The target is a volume per atom of 15.319 Å³ (within 0.040 Å³) for TaAl3 (I4/mmm). Calculations with PBEsol in SIESTA 5.4.2 locate the required biaxial strain in the (001) plane. We considered exclusively the values -1, 0, +1 and +2 %.

At 0 %, the initial calculation yields 15.581 Å³. Physical reasoning sets the next step: stretching a crystal usually gives it more volume. As the value is too high, the search continues at -1 % and obtains 15.331 Å³. This value is within the tolerance, and the search stops here after two runs.